Selecting a crystal by mean nearest-neighbour distance from crystals that contain nickel

This search looks for a crystal with a mean nearest-neighbour distance of 2.3820 Å, within 0.0300 Å, among 13 crystals that contain nickel. Each candidate in turn gets an r2SCAN calculation in VASP 6.6.1. For all candidates, the mean atomic mass is available beforehand, as listed below.

| candidate | structure | mean atomic mass (u) |
|---|---|---|
| Ni3PdPt2Si3 | Amm2 | 84.1 |
| NiS | rock salt | 45.4 |
| Ni3IrSi3Ge | Pm | 65.6 |
| Ti2AlNiCu12 | Fmm2 | 59.0 |
| Mn2FeNiO6 | R3 | 32.0 |
| TiNiCu6 | Pmm2 | 61.0 |
| CoNi3SiGe | P3m1 | 56.0 |
| LaNi2Ge2 | I4/mmm | 80.3 |
| Zr6NiGe2 | P-62m | 83.5 |
| Al3NiCuRu | Amm2 | 50.7 |
| Ni3Ag3Sn2 | Pm | 92.1 |
| Al4NiPt2Ru | Cmmm | 82.2 |
| NiCuO2 | I4_122 | 38.6 |

Among crystals that contain nickel, a higher mean atomic mass mostly goes with a larger mean nearest-neighbour distance, according to earlier results. The search uses this to choose among the candidates.

For the first candidate, Ti2AlNiCu12, the calculation yields a mean nearest-neighbour distance of 2.5101 Å. Since the value is too high, the next choice is Al3NiCuRu, with a lower mean atomic mass of 50.7 u. The calculation returns 2.5186 Å. The result for Al3NiCuRu moves away from the target, against the rule of thumb, so the mean atomic mass does not decide the outcome alone. The search continues. To bring the result down toward the target, we choose a lower mean atomic mass: NiCuO2 with 38.6 u, giving 1.8879 Å. Joining the last two results by a straight line gives a mean atomic mass of roughly 48.1 u. We take NiS (45.4 u), the nearest candidate left, and obtain 2.3528 Å. This meets the target of 2.3820 Å, and the search stops after four runs.